Target: a band gap of 3.0 eV ± 0.2 eV, among 10 crystals of space group P2_1/m. Each band gap is calculated individually with PBEsol in VASP 6.6.1. Known values of the mean atomic mass for the candidates:

```
candidate  mean atomic mass (u)
Rb2AgSbO4                    58
NaPH4O5                      13
Pd2SiGe                      78
LaHO2                        43
CdSb2                       119
Ni3Pd                        71
Rb2AgAsO4                    52
TaVNi6                       73
Rb2AgPO4                     47
Mg2ZnO3                      27
```

In earlier results for crystals of space group P2_1/m, the band gap is mostly smaller where the mean atomic mass is higher. The search relies on this within these crystals.

The search begins with TaVNi6, whose band gap is 0.0 eV. That is too low, so a crystal with a lower mean atomic mass comes next: Mg2ZnO3, with a mean atomic mass of 27 u. It gives 3.0 eV. This crystal meets the target of 3.0 eV within tolerance, so the search stops.